The aim is to find the biaxial strain in the (001) plane at which the in-plane stress of Nb5V2C3N4 (Imm2) reaches 13.34 GPa, within 1.00 GPa. This is determined by calculations with PBEsol in Quantum ESPRESSO. The setting can take only the values -2.4, -1.2, +1.2 and +2.4 %, and no others are available for calculation.

At -2.4 %, the first run yields -14.31 GPa.

At this stage the result was too low. It is known that more stretching needs more tensile stress. Accordingly, the search moved to +1.2 %, where the calculated value was 6.99 GPa.

A straight line through the last two runs reaches the target at about +2.3 %. The nearest available setting, +2.4 %, gives 13.56 GPa.

This result lies within the tolerance, and the search ended.